## Tuning the density of CrPtO2 (C2/m) by biaxial strain in the (010) plane

For CrPtO2 (C2/m), the biaxial strain in the (010) plane is sought at which the density comes to 11.01 g/cm³, with a tolerance of 0.02 g/cm³. Each run uses PBEsol as implemented in the unnamed plane-wave code. The available runs are restricted to the settings -2, -1, 0, +1 and +2 %.

At 0 %, the first run yields 10.80 g/cm³. The last value was too low. Because stretching a crystal usually lowers its density, the search continued at -2 %, where the value is 11.00 g/cm³. With 11.00 g/cm³ at -2 %, the target of 11.01 g/cm³ is met. In total, two runs were needed.